The search covers 9 crystals that contain molybdenum and looks for a band gap of 1.379 eV within 0.010 eV. Each candidate is calculated in turn with HSE06@PBE in GPAW. Before these calculations, each structure was relaxed with r2SCAN+D3(BJ).

Candidates and their known mean atomic mass:

```
candidate	mean atomic mass (u)
Mo2SeS3 (P2_1/m)	61
MoSeS (Pnma)	69
W2Mo2SeS7 (P3m1)	72
MoS2 (R3m)	53
WMoTeS3 (Cm)	84
Mo2TeSe2S (Pm)	85
WMoSe2S2 (P-3m1)	84
Mo2Se3S (P-3m1)	77
W3MoS12 (P4)	65
```

Among crystals that contain molybdenum, earlier results show that a higher mean atomic mass mostly goes with a smaller band gap. This guides the choice of candidates.

Starting with WMoTeS3, the result is 1.130 eV.

Next, with a lower mean atomic mass: MoSeS (69 u), giving 1.351 eV.

Linear estimate: mean atomic mass of about 67 u. Nearest remaining candidate: W3MoS12 (65 u), giving 1.385 eV.

This crystal is the match, found after three runs.